Selecting from crystals of four elements on the basis of elastic constant C11

Among 16 crystals of four elements, we seek one with an elastic constant C11 of 59 GPa to within 10 GPa, calculating the elastic constant C11 with MACE-MPA-0 in MACE for one candidate at a time.

Earlier calculations provide the mean nearest-neighbour distance for every candidate, as summarised in the following table.

```
candidate          mean nearest-neighbour distance (Å)
Mg4Si3SnN8 (P3m1)                                 1.85
TaW2Mo3C6 (P3m1)                                  2.19
Ba2ZrPbO6 (Fm-3m)                                 2.30
Zn5PbSe3S3 (P3m1)                                 2.45
Cs2ScInH6 (Fm-3m)                                 2.33
CdPtRhBi (F-43m)                                  2.93
Ti2SnPb3O9 (P4mm)                                 2.04
Li2TaAsO6 (R-3)                                   1.90
Al3Ga2As3P2 (R3m)                                 2.43
ZrHf2NbO8 (P-42m)                                 2.04
Sr3NbAlO7 (I4mm)                                  2.10
In3B2As3P2 (R3m)                                  2.30
Cd3HgSeS3 (P3m1)                                  2.60
Zn2Al3InO8 (R-3m)                                 1.97
KLaZr2O6 (P4/mmm)                                 2.25
Al2Ga2CoAu (R-3m)                                 2.42
```

Previous results for crystals of four elements reveal an inverse correlation: those with a larger mean nearest-neighbour distance mostly exhibit a lower elastic constant C11. This informs the order of evaluation.

The search starts with ZrHf2NbO8, yielding 409 GPa.

The result is above the target, so Cd3HgSeS3, with a larger mean nearest-neighbour distance of 2.60 Å, is calculated next and gives 66 GPa.

The result agrees with 59 GPa within the tolerance, so this crystal is the one sought.